This search finds the biaxial strain in the (100) plane that brings the density of CdSnO3 (C2/m) to 6.893 g/cm³, with a tolerance of 0.010 g/cm³. All runs were done with PBEsol in VASP 6.6.1. Keep in mind that the calculations are available at -2.4, -1.6, -0.8 and 0 % and at no other settings.

A first calculation at 0 % returns 6.759 g/cm³.

At this point the result is too low. It is known that stretching a crystal usually lowers its density. Following that, the next run uses -0.8 %, and the value there is 6.824 g/cm³.

Drawing a straight line through the last two results, the target falls at about -1.65 %. The nearest setting we can use is -1.6 %. It gives 6.888 g/cm³.

This is acceptably close to the target of 6.893 g/cm³, so the search is complete.